Control of Fermi velocity in MoC (WC type) by pressure

At which pressure does the Fermi velocity of MoC (WC type) come to 5.505 ×10⁵ m/s, within 0.010 ×10⁵ m/s? Calculations with RPBE, performed in SIESTA 5.4.2, are used to answer this. Only the following settings can be evaluated: 0, 3, 6, 9 and 12 GPa.

A first calculation at 0 GPa yields 5.448 ×10⁵ m/s. The first run, at the extreme setting, fell short of the target. The search is thus confined to one side, and the next run, at 6 GPa, gives 5.551 ×10⁵ m/s.

Drawing a straight line through the two most recent results gives an estimate of about 3.3 GPa. At 3 GPa, the nearest setting available, the value is 5.501 ×10⁵ m/s. The result is close enough to the target, and the search stops after three runs.